## Finding the biaxial strain in the (110) plane that gives AlP (zinc blende) a chosen minimum optical phonon frequency

The question here is at which biaxial strain in the (110) plane the minimum optical phonon frequency of AlP (zinc blende) reaches 436.5 cm⁻¹, within 2.0 cm⁻¹. We answer it with PBE calculations in CP2K 2026.2. Keep in mind that calculations can be run only at -2.4, -1.2, +1.2 and +2.4 %, so the answer has to be one of these settings.

Our starting point is +2.4 %, which gives 404.1 cm⁻¹.

Because the first run already sat at the end of the range and came out too low, every remaining setting lies on one side of it. We therefore continued with -1.2 % and obtained 435.8 cm⁻¹.

With this result inside the tolerance, the search is complete. It took two runs in total.